Screening crystals of space group P-3m1 that contain nickel for a given maximum zone-centre phonon frequency without LO shift

Sought: a crystal among 15 crystals of space group P-3m1 that contain nickel with a maximum zone-centre phonon frequency without LO shift of 272 cm⁻¹, to within 8 cm⁻¹. Calculations use PET-OMat-S in UPET, one candidate after another. Earlier calculations supply the bulk modulus for all candidates, which are listed here.

```
candidate     bulk modulus (GPa)
NiRh2Ge3                  131.35
Ni3RuSi2                  221.52
Ni2Bi3                     61.30
CoNi2                     194.42
FeNi2Pt                   199.80
FeNi5                     175.13
Fe3Co4Ni2Ge3              159.59
CdNiSn2                    63.71
NiWP2                     185.25
Ni3PdSi2                  187.67
Ni2Pd                     186.80
Fe2Ni9Pt                  184.29
NiIr                      257.37
Fe3Co4Ni2Sn3              148.23
NiAgSb2                    81.19
```

Among crystals of space group P-3m1 that contain nickel, a higher bulk modulus mostly goes with a higher maximum zone-centre phonon frequency without LO shift, according to earlier results. The choice of candidate follows this.

The search starts with Ni2Bi3, which gives 147 cm⁻¹.

Since the value is too low, Fe3Co4Ni2Ge3 follows, with its higher bulk modulus of 159.59 GPa. The result is 238 cm⁻¹.

A straight line through the last two results puts the target at a bulk modulus of about 196.31 GPa. Of those left, CoNi2 comes nearest (194.42 GPa), and it gives 270 cm⁻¹.

Its result matches the target of 272 cm⁻¹ within the tolerance, and the search stops after three runs.